This page tracks a search through 13 crystals of space group I-42m for an effective hole mass of 1.110 mₑ within 0.050 mₑ, with each candidate calculated separately in VASP 6.6.1 at the PBEsol level.

The table below collects the band gap for every candidate, taken from earlier calculations.

| candidate | band gap (eV) |
|---|---|
| Cu2HgSiS4 | 0.501 |
| GaCd2AgTe4 | 0.444 |
| CaCu2SiTe4 | 0.804 |
| Mg2GaCuS4 | 1.612 |
| TiAg4S4 | 1.217 |
| ZrHf2SnO8 | 3.651 |
| LaAl2FeO6 | 0.484 |
| Mg4TeSe2S | 2.359 |
| Zr2HfTiO8 | 3.402 |
| CaZn3O4 | 1.451 |
| BaSc2ZrO6 | 2.993 |
| GaCd2AgSe4 | 0.319 |
| KLaHf2O6 | 4.070 |

Among crystals of space group I-42m, a larger band gap has mostly gone together with a larger effective hole mass in earlier results. We use this to choose the next candidate.

1. For GaCd2AgSe4, the first candidate, the calculation yields 0.121 mₑ.
2. Because the result is too low, we choose BaSc2ZrO6 next, whose band gap of 2.993 eV is larger. Its value is 1.103 mₑ.

That matches the target of 1.110 mₑ closely enough, and this crystal is the one the search was after.